At what share of Se replaced by S does the mean nearest-neighbour distance of Cd4TeSe3 (Pmm2) reach 2.68 Å, within 0.01 Å? We answer this with calculations using r2SCAN in VASP. Only the following settings are available for runs: 0, 33.3, 66.7 and 100 %.

A first calculation at 66.7 % yields 2.61 Å.

Too low, but a single point says nothing about the slope. We therefore run at 0 %, which gives 2.68 Å. Since this is within the tolerance, the search is finished after two runs.